## Biaxial strain in the (0001) plane as a handle on the minimum direct gap of AlBPN (P-6m2)

What we want is the biaxial strain in the (0001) plane at which AlBPN (P-6m2) has a minimum direct gap of 1.372 eV, give or take 0.010 eV. To find it, we run HSE06@PBE calculations in GPAW. Just so it's clear where the structures come from, they had been relaxed with PBE+D3(BJ) beforehand, not with the method used for these values. Here the choice is fixed in advance: a run is possible at -2.4, -1.6, -0.8 and 0 % and at no other setting.

Starting with 0 %, the result is 1.589 eV.

Look at where we started: an end of the range, and the value was already too high. Only one direction is left, so we go to -0.8 %, which gives 1.512 eV.

A straight line through the last two runs hits the target at about -2.25 %. The nearest available setting is -2.4 %, and there we get 1.370 eV.

Here the result is inside the tolerance, and the search is done after three runs.